Among 12 films with (11-20) faces, we searched for one with an ionisation energy of 4.470 eV to within 0.100 eV. Each candidate was calculated in turn with HSE06 as implemented in the unnamed plane-wave code. The calculations used structures that had previously been relaxed with r2SCAN.

Earlier calculations provide the band gap for every candidate. These values are given in the following table.

```
candidate          crystal structure    film  band gap (eV)
CuGeAsSe(11-20)                  R3m   3.9 Å           1.70
Ga2InB2Sb5(11-20)                R3m   8.2 Å           0.74
LiNbO2(11-20)               P6_3/mmc   7.2 Å           1.01
HgGeS(11-20)                    P3m1  10.7 Å           1.41
CaRu2O6(11-20)                 P-31m  10.4 Å           0.52
Hg3TeS2(11-20)                  P3m1   4.4 Å           2.02
Zn3Hg2SeS4(11-20)                R3m   7.9 Å           2.33
AlGa2InSb4(11-20)                R3m  11.0 Å           1.08
CsCd4P3(11-20)                  R-3m  10.9 Å           0.80
LaYO3(11-20)                   P-3m1   3.8 Å           3.85
AlInP2(11-20)                    R3m   4.0 Å           2.80
Zr2TaSiC4(11-20)                P3m1   6.8 Å           0.44
```

Earlier results for films with (11-20) faces show that those with a larger band gap mostly have a higher ionisation energy. This trend guides the choice of candidates.

For the first candidate, LiNbO2(11-20), the ionisation energy came out as 3.265 eV. The value was too low. The next candidate, Zn3Hg2SeS4(11-20), has a larger band gap of 2.33 eV, and it gave 6.421 eV. From the last two results, a linear estimate puts the target at a band gap of roughly 1.51 eV. Among those left, HgGeS(11-20) is nearest with 1.41 eV. It yielded 5.423 eV. To lower the result, the next candidate needed a smaller band gap. AlGa2InSb4(11-20), with 1.08 eV, gave 4.962 eV. The search ended without a match. Given the results so far and the rule that guided the search, the wanted crystal should have a band gap between 1.01 eV and 1.08 eV. None of the untried candidates falls within this interval. The closest result was that of AlGa2InSb4(11-20), at 4.962 eV.